At which thickness of a film with (11-20) faces does TaNbN2 (P-6m2) attain a mean nearest-neighbour distance of 2.098 Å, within 0.002 Å? MACE-MPA-0 calculations in MACE address this. The accessible settings are limited to 4.4, 5.9, 7.3 and 8.8 Å.

The first run, at 7.3 Å, gives 2.132 Å.

Above target after one run, the search continues at 5.9 Å, with a result of 2.099 Å. Agreement with the target of 2.098 Å is within the tolerance, which concludes the search after two runs.